Calculations with PET-OMat-S in UPET locate the pressure at which the lattice parameter b of Si3Ge2SnN8 (Pm) comes to 3.073 Å, accepting a deviation of 0.004 Å. We compute this quantity only at 0, 5, 10 and 15 GPa.

At 10 GPa, the calculation yields 3.020 Å.

Because pressure usually shortens the lattice parameters and the present value is too low, we choose 0 GPa as the next setting. It gives 3.071 Å. This result lies within the tolerance, and the search ends.